### Searching among crystals of four elements for a chosen effective electron mass

We want a crystal with an effective electron mass of 0.149 mₑ, to within 0.010 mₑ, from a list of 9 crystals of four elements. The calculations, with PBEsol+U in VASP, go one candidate at a time. The crystal structures used here had been relaxed beforehand with a different method, PBE. For each of the candidates, the band gap is known from previous calculations:

```json
[
  {"candidate": "Zr2HfSnO8", "structure": "Pmm2", "band gap (eV)": 2.35},
  {"candidate": "LaGa2BiO6", "structure": "R32", "band gap (eV)": 2.31},
  {"candidate": "HfSnPb2O6", "structure": "R3m", "band gap (eV)": 2.91},
  {"candidate": "SrCaSn2O6", "structure": "P4/mmm", "band gap (eV)": 1.08},
  {"candidate": "TiSnPb2O6", "structure": "R3m", "band gap (eV)": 2.56},
  {"candidate": "BaZr2PbO6", "structure": "Amm2", "band gap (eV)": 3.35},
  {"candidate": "Zn3Cd4Te6Se", "structure": "R3m", "band gap (eV)": 0.42},
  {"candidate": "Lu2AlGaO6", "structure": "R3", "band gap (eV)": 4.05},
  {"candidate": "CrAgSeS", "structure": "R3m", "band gap (eV)": 0.39}
]
```

Among crystals of four elements, a larger band gap has mostly gone together with a larger effective electron mass in earlier results, and the search makes use of this. For LaGa2BiO6, tried first, the effective electron mass is 0.401 mₑ. The result is above the target. Turning to a crystal with a smaller band gap, we pick Zn3Cd4Te6Se (0.42 eV) and get 0.060 mₑ. Following a straight line through the latest pair of results gives a band gap of about 0.91 eV. At 1.08 eV, SrCaSn2O6 is the closest candidate left, and it gives 0.186 mₑ. So the search ends without finding the crystal it was looking for. Taken together, the earlier results and the search rule narrow the band gap down to between 0.42 eV and 1.08 eV, a window that none of the remaining candidates enters. The nearest approach to the target of 0.149 mₑ was made by SrCaSn2O6, with 0.186 mₑ.